Matching a wanted formation energy within a set of crystals that contain aluminium

The target is a formation energy of -0.728 eV/atom, within 0.100 eV/atom. There are 13 crystals that contain aluminium to choose from. Each is calculated in turn with PBEsol in VASP.

The volume per atom of every candidate is known from earlier calculations. We list them below.

```
candidate   structure  volume per atom (Å³)
TaAlRhRu         P4mm                 14.37
ScAl2InAs4     I4/mmm                 20.07
AlIn2N3          C2/c                 11.26
YAl4N5           C2/m                  9.67
Al5Ag          P4/mmm                 16.22
Al2InSb5N8      I-4m2                 15.47
TaAl2Pt        Pmc2_1                 15.60
GaAl3N4          Amm2                 11.14
Nd2AlGaO6         R-3                 10.88
AlGaIn3N5         R3m                 13.62
Al5Co            P2/m                 14.36
La2ScAlO6      P4/mmm                 11.92
Al4Co2PtRu       Cmmm                 12.46
```

For crystals that contain aluminium, earlier results link the volume per atom and the formation energy. A larger volume per atom mostly means a higher formation energy. The choice of candidates follows this rule.

The first candidate is La2ScAlO6. Its formation energy comes out at -3.427 eV/atom. This is too low, so the next candidate has a larger volume per atom: ScAl2InAs4, with 20.07 Å³. It gives -0.363 eV/atom. This is too high, so the next candidate has a smaller volume per atom: Al5Ag, with 16.22 Å³. It gives -0.024 eV/atom. The result for Al5Ag moved away from the target, against the rule of thumb. So the volume per atom is not all that counts. The search goes on. Since the value is too high, we move to a smaller volume per atom. The candidate is TaAlRhRu (14.37 Å³), which gives -0.660 eV/atom. This matches the target of -0.728 eV/atom. The search stops with this crystal.